The aim is to find the strain along [001] under uniaxial stress at which the transverse strain of Ba3HfTi2O9 (Amm2) reaches 0.26 %, within 0.04 %. This is determined with PBEsol calculations in VASP. Runs are available at -2.4, -1.2, +1.2 and +2.4 % and at no intermediate or further settings.

The run at +1.2 % is the first and gives -0.21 %.

So far the result is too low. From physics, a crystal that is stretched in one direction usually shrinks across it. Accordingly, -1.2 % was run next, and it gave 0.23 %.

At -1.2 %, the result of 0.23 % meets the target of 0.26 %. In total two runs were needed.